# Finding a crystal with a set mean nearest-neighbour distance among crystals that contain sulfur

The question is which of 14 crystals that contain sulfur has a mean nearest-neighbour distance of 2.680 Å, within 0.020 Å. I answer it by calculating the candidates one after another with PET-OMat-S in UPET.

The mean atomic mass of each candidate is already known and is listed below.

| candidate | structure | mean atomic mass (u) |
|---|---|---|
| MnZnSeS | P3m1 | 57.8 |
| Cu2S | P4_32_12 | 53.1 |
| HfSnS4 | Pc | 70.9 |
| Cs2Ta2Se3S3 | P3m1 | 96.1 |
| Mg3Pb3Se4S2 | P4mm | 89.5 |
| ZrS | zinc blende | 61.6 |
| Al2CuAgS4 | I-4 | 44.2 |
| AlCuS2 | R-3m | 38.7 |
| Mg2ZrVS6 | R3 | 38.3 |
| Cd5SeS4 | R3m | 76.9 |
| Mg3CdS4 | Pm-3m | 39.2 |
| Nb5Se2S2 | C2/m | 76.3 |
| LiLu4ScS8 | F-43m | 72.0 |
| K4Cd2CS2 | P4/mmm | 50.8 |

I used a trend from earlier results for crystals that contain sulfur. Those with a higher mean atomic mass mostly also have a larger mean nearest-neighbour distance.

I started with Cu2S. Its mean nearest-neighbour distance comes out as 2.288 Å.

Since the result is too low, I moved to Cs2Ta2Se3S3, whose mean atomic mass is higher at 96.1 u. The result is 2.679 Å.

This crystal is the one that matches the target of 2.680 Å, so the search is complete.